**How the pressure sets the band gap of ZrO2 (fluorite)**

Using ABINIT 10.8.3 with PBE, we search for the pressure at which the band gap of ZrO2 (fluorite) comes to 3.446 eV within 0.008 eV. Runs are only possible at the following settings: 0, 4, 8, 12 and 16 GPa.

The first run, at 0 GPa, gives 3.316 eV. With the first run already at an end of the range and its value too low, there was just one direction left to go. Moving that way to 4 GPa gave 3.361 eV. A linear estimate through the two most recent results points to about 11.6 GPa. At 12 GPa, the nearest setting available, we get 3.442 eV. Since this lies within the tolerance, no further runs are needed.

The following table brings together each of the runs described above, kept in their original order.

```json
[
  {"pressure (GPa)": 0, "band gap (eV)": 3.316},
  {"pressure (GPa)": 4, "band gap (eV)": 3.361},
  {"pressure (GPa)": 12, "band gap (eV)": 3.442}
]
```